Target: a lattice parameter a of 4.5915 Å ± 0.0050 Å for HfC (rock salt). Setting varied: pressure. Method: PBE, run in CP2K. The accessible settings are limited to 0, 4, 8 and 16 GPa.

The search starts at 0 GPa, which gives 4.6393 Å. 8 GPa is chosen next, because the value is too high and pressure usually shortens the lattice parameters. It gives 4.5904 Å. The result is close enough to 4.5915 Å, and the search is complete after two runs.